A worked example: setting the density of Al2In2CdHgO8 (Pm) through the biaxial strain in the (001) plane

In this example we ask at which biaxial strain in the (001) plane the density of Al2In2CdHgO8 (Pm) reaches 7.002 g/cm³, within 0.010 g/cm³. We answer the question with calculations using PET-OMAD-S in UPET. The calculations can be carried out only at the following settings: -2.4, -1.6, -0.8 and 0 %.

To begin with, we try 0 %, and the result is 6.966 g/cm³. The value so far is too low. We know that stretching a crystal usually lowers its density, so the next setting to try is -1.6 %. It gives 7.098 g/cm³. Assuming a straight line through the two most recent points, we expect the target at about -0.44 %. The run at -0.8 %, the nearest available setting, gives 7.030 g/cm³. The search ends without a setting that meets the tolerance. The target of 7.002 g/cm³ lies between the results for -0.8 % and 0 %, which are neighbouring settings, but neither result is close enough. The closer of the two is -0.8 %, with 7.030 g/cm³. A straight line between the two results reaches the target at about -0.45 %.